Among 9 crystals of space group P2, a crystal with a mean nearest-neighbour distance of 1.9227 Å, to within 0.0300 Å, was sought. Candidates were calculated one after another with PBEsol, using VASP 6.6.1.

The table below gives the known mean atomic mass of each candidate.

| candidate | mean atomic mass (u) |
|---|---|
| La2TaNbO8 | 57 |
| TiSiCO6 | 20 |
| HfNbV2O8 | 42 |
| AlInAg2W4O16 | 56 |
| ZnAgAuGeTe4 | 119 |
| YScTaNbO8 | 45 |
| MgCdMo2O8 | 38 |
| Co3Ir4Ru | 131 |
| ZrHfGe2O8 | 45 |

Earlier work on crystals of space group P2 had shown a general tendency for a higher mean atomic mass to accompany a larger mean nearest-neighbour distance, and the search followed this tendency. The search began with MgCdMo2O8, which gave a mean nearest-neighbour distance of 1.8748 Å. Being too low, the result led to the choice of HfNbV2O8, a crystal with a higher mean atomic mass of 42 u, which yielded 1.9491 Å. This crystal satisfied the requirement of 1.9227 Å, and the search closed after two runs.